Using VASP and PBE+U, the volume per atom is calculated for candidates from a set of 12 crystals that contain copper, one at a time, until a value within 0.4 Å³ of 13.2 Å³ is found.

The mean atomic mass of each candidate is already known and is listed below.

```
candidate    structure  mean atomic mass (u)
Co5CuO8           R-3m                 34.73
RbCoCu2O3         Pnma                 45.64
NiCu2I6O18         P-1                 45.75
ScV4Cu3O12        C2/m                 31.57
GdMg4Cu           Cmmm                 53.00
LiV3CuO7        P2_1/m                 27.94
GdCuS2          P2_1/c                 71.23
LiVCu2O3          Pnnm                 33.28
GdGa8Cu2Rh2       Fmmm                 80.61
MnCuP2O8        P2_1/m                 25.70
FeCu5F8           R-3m                 37.54
Fe11CuO17           Cm                 32.75
```

Among crystals that contain copper, a higher mean atomic mass has mostly gone with a larger volume per atom in earlier results. The next candidate is chosen on this basis.

Starting with GdGa8Cu2Rh2, the calculation yields a volume per atom of 16.2 Å³. Since the value exceeds the target, the search moves to a lower mean atomic mass. GdCuS2, at 71.23 u, gives 19.2 Å³. The outcome for GdCuS2 does not follow the rule of thumb, so mean atomic mass cannot be the only relevant quantity. The search continues with the remaining candidates. To lower the result, NiCu2I6O18 is chosen, whose mean atomic mass is lower (45.75 u). Its value is 19.1 Å³. The value is too high. MnCuP2O8, with its lower mean atomic mass of 25.70 u, is calculated next and yields 13.2 Å³. This crystal meets the criterion, which concludes the search.